Using SevenNet with SevenNet-l3i5, we calculate the maximum zone-centre phonon frequency without LO shift of 14 crystals of four elements, one at a time, looking for a value of 169 cm⁻¹ within 20 cm⁻¹. For every candidate, the mean atomic mass is already known and is given in the following table.

| candidate | structure | mean atomic mass (u) |
|---|---|---|
| Y4SbClO4 | C2/m | 57.68 |
| K2Nb2Se3O3 | R3m | 54.89 |
| ScAlIn2N4 | Cm | 44.70 |
| YScGa4N6 | Cm | 41.40 |
| Cu2SiSnO4 | P-3m1 | 42.24 |
| Sr3MgNb2O9 | P-3m1 | 41.13 |
| Al4CoNiPt2 | Pm | 76.96 |
| Pd2IrRuGe2 | P-6m2 | 108.56 |
| SnPb3Te3S | P4/mmm | 144.40 |
| CsRbGeF6 | P3m1 | 45.00 |
| Ce2LuScO6 | P3m1 | 59.62 |
| CrAlWN3 | R32 | 50.81 |
| ZnPbTeSe | P3m1 | 119.79 |
| Zn4TeSeS2 | P3m1 | 66.53 |

In earlier results for crystals of four elements, crystals with a higher mean atomic mass have usually had a lower maximum zone-centre phonon frequency without LO shift. The search makes use of this trend. Our first candidate, K2Nb2Se3O3, gives 412 cm⁻¹. Since the value is too high, we try Pd2IrRuGe2, whose mean atomic mass is higher at 108.56 u. The result is 243 cm⁻¹. A straight line through the last two results puts the target at a mean atomic mass of about 132.06 u. Of the remaining candidates, ZnPbTeSe comes nearest (119.79 u), and it gives 176 cm⁻¹. As this falls within the tolerance, the search ends with this crystal, after three runs in total.